Suppose we need a Debye temperature of 797.01 K, within 20.00 K, and have 10 crystals that contain oxygen to choose from. Using PET-MAD-S 1.6+D3(BJ) in UPET, we calculate the Debye temperature of one candidate after another. We start from the volume per atom values of the candidates, which come from earlier calculations:

| candidate | structure | volume per atom (Å³) |
|---|---|---|
| SrV2O6 | Fm-3m | 11.5 |
| Ga3In3WO12 | R3 | 11.2 |
| Ba3WO6 | R-3 | 18.2 |
| TiO2 | Pa-3 | 9.5 |
| AgPO3 | Fd-3m | 9.6 |
| LiWBiO6 | Imma | 15.7 |
| PbTiO3 | P4mm | 12.6 |
| Ba2TiPbO6 | Fm-3m | 14.1 |
| ZnO | zinc blende | 11.7 |
| AgNbO3 | Fd-3m | 14.0 |

Earlier results show a rule for crystals that contain oxygen: if the volume per atom is larger, the Debye temperature is mostly lower. The choice follows this rule.

1. Candidate one is AgPO3, and its Debye temperature is 618.03 K.
2. Since the value is too low, the next candidate has a smaller volume per atom: TiO2 with 9.5 Å³, giving 788.92 K.

So this is the crystal we wanted, found after two runs.